### Finding a specified mean nearest-neighbour distance among crystals of space group R3m

The question is which of 12 crystals of space group R3m has a mean nearest-neighbour distance of 2.20 Å, within 0.03 Å. We calculate the mean nearest-neighbour distance for one candidate at a time, with r2SCAN+SOC in the unnamed plane-wave code.

For every candidate, the mean atomic mass is known beforehand. It is given in the following table.

```
candidate	mean atomic mass (u)
MoGeC2	48.15
In2O3	55.53
Ga2O3	37.49
ZnAlSbSe	73.27
GaMo2C	68.41
In2PN	68.66
Ga4SbAsP2	67.19
Al2O3	20.39
ZnAlPSe	50.58
Al4SbAsP2	45.82
ScBN2	20.95
GaInSbAs	95.31
```

For crystals of space group R3m, earlier results indicate that the mean nearest-neighbour distance is mostly larger when the mean atomic mass is higher. The next candidate is chosen with this in mind. The first candidate is ScBN2. Its mean nearest-neighbour distance comes out as 1.70 Å. That is too low, so a crystal with a higher mean atomic mass is next: Ga4SbAsP2, with a mean atomic mass of 67.19 u. It gives 2.41 Å. The last two results, on a straight line, point to a mean atomic mass of roughly 53.51 u. Among those left, In2O3 is closest (55.53 u). Result: 2.12 Å. After three runs, the search comes to an end without finding the crystal. With a target of 2.20 Å, the results and the guiding rule narrow the mean atomic mass to the range from 55.53 u to 67.19 u. None of the candidates not yet computed lies inside it. The result closest to the target was that of In2O3, at 2.12 Å.